**Dependence of the density of TiSi2 (Fddd) on strain along [010] under uniaxial stress**

This section determines, by MACE-MPA-0 calculations in MACE, the strain along [010] under uniaxial stress that brings the density of TiSi2 (Fddd) to 4.136 g/cm³ within 0.005 g/cm³. Runs can be performed at -1.5, -0.75, 0, +0.75 and +1.5 %, and at no other setting.

Run 1: at +1.5 %, result 4.068 g/cm³.

It is known that stretching a crystal usually lowers its density. With the present value too low, the next run uses +0.75 % and gives 4.091 g/cm³.

From the last two runs a linear estimate gives about -0.72 %, so the next run is at -0.75 %, the nearest setting to it. It returns 4.138 g/cm³.

The deviation from 4.136 g/cm³ is within the tolerance. The search is complete after three runs.